This search runs through 10 crystals of space group I4mm that contain germanium, one PBEsol calculation in the unnamed plane-wave code at a time, until a longitudinal speed of sound of 4.589 km/s, within 0.070 km/s, turns up. The following table gives the known mean atomic mass of each candidate.

| candidate | mean atomic mass (u) |
|---|---|
| SrRhGe3 | 81.68 |
| MoSiGe | 65.55 |
| Ti3NbGe2 | 63.63 |
| SrNiGe3 | 72.84 |
| BaIn2AuGe | 127.31 |
| SrMg2InGe | 64.74 |
| BaAl2AuGe | 92.18 |
| BaPdSiGe2 | 83.42 |
| TiWGe | 101.45 |
| SrPdGe3 | 82.39 |

In earlier results for crystals of space group I4mm that contain germanium, candidates whose mean atomic mass is higher mostly have a longitudinal speed of sound that is lower. This guides which one the search tries. The search starts with Ti3NbGe2. Its longitudinal speed of sound is 5.965 km/s. Too high. We turn to BaAl2AuGe, whose mean atomic mass is higher at 92.18 u, and obtain 4.219 km/s. On a straight line, the target sits at a mean atomic mass around 86.13 u. We pick BaPdSiGe2, whose mean atomic mass of 83.42 u comes closest, and obtain 4.606 km/s. The result meets the target of 4.589 km/s, so this crystal is the answer.